Searching among crystals that contain platinum for a chosen mean nearest-neighbour distance

Among 13 crystals that contain platinum, is there one whose mean nearest-neighbour distance comes to 2.5081 Å, within 0.0200 Å? The mean nearest-neighbour distance of each candidate is worked out in turn, using PBE in GPAW.

Each candidate comes with a known mean atomic mass, listed here:

\begin{tabular}{lr}
\hline
candidate & mean atomic mass (u) \\
\hline
PdPt2S3 (Cmc2\_1) & 98.8 \\
Al2Pt (antifluorite) & 83.0 \\
La2AlPtSn2 (Imm2) & 122.9 \\
Pt3Sb2Se2 (I2\_13) & 141.0 \\
Co2Cu4PtRu (P4mm) & 83.5 \\
Ni2Pt4Si3 (Amm2) & 109.1 \\
PdPt3 (Cu3Au type) & 172.9 \\
SrCaPt10 (P6/mmm) & 173.2 \\
ZrNiPtSi2 (I-4m2) & 80.2 \\
PtPb (NiAs type) & 201.1 \\
InPt5P (P4/mmm) & 160.2 \\
Pt2SiGe (Pmma) & 122.7 \\
Al2NiPt (Pmn2\_1) & 76.9 \\
\hline
\end{tabular}

Previous results for crystals that contain platinum suggest a useful rule: where the mean atomic mass is higher, the mean nearest-neighbour distance is mostly larger too. The search makes use of this. For SrCaPt10, the first crystal calculated, the mean nearest-neighbour distance is 2.7799 Å. That is too high, so the next candidate should have a lower mean atomic mass: Ni2Pt4Si3, with 109.1 u. It gives 2.3828 Å. Joining the last two results with a straight line gives a mean atomic mass of about 129.3 u for the target, and among the remaining crystals La2AlPtSn2 (122.9 u) lies nearest. Its result is 2.8835 Å. From the last two results, the linear estimate is a mean atomic mass of about 112.6 u. Pt2SiGe comes nearest among those not yet tried, with 122.7 u, and gives 2.5079 Å. This is the crystal being sought, so the search ends here.